A target band gap among crystals of four elements

Calculations with WC in FLEUR MaX-R8.1 are run on one candidate at a time to find which of 13 crystals of four elements has a band gap of 1.6 eV, within 0.1 eV. Each structure had first been relaxed with PBE.

Listed below is the mean atomic mass of each candidate, known beforehand.

```
candidate,mean atomic mass (u)
CsKFe4As4 (Cmmm),69.5
MgCdSn2O6 (R3),47.0
Y2ScInN4 (I4/mmm),49.2
Ba2SnPbO6 (C2/m),69.7
AlInCu2Se4 (P-3m1),73.1
La2Pd3IrPb4 (P4mm),161.8
Al5Sb2As2P (C2),55.9
Mg8ZnCdO10 (C2/m),26.6
La2Pd3IrSi4 (P4mm),90.2
SrCa2BiP (P4/mmm),81.5
ZrHfVN3 (P-3m1),60.4
Ba2Sr2TeSe3 (P4/mmm),101.8
Sr2TaInO6 (C2/m),56.7
```

Among crystals of four elements, a higher mean atomic mass has mostly gone with a smaller band gap in earlier results. The choice follows this.

A first calculation, for Mg8ZnCdO10, gives 2.6 eV. Above target. Next is Al5Sb2As2P, whose mean atomic mass is higher, at 55.9 u. It returns 1.2 eV. By a linear estimate, the target corresponds to a mean atomic mass of about 47.5 u. Of the remaining candidates, MgCdSn2O6 is closest at 47.0 u. Its result is 1.5 eV. MgCdSn2O6 meets the target with 1.5 eV, after three runs.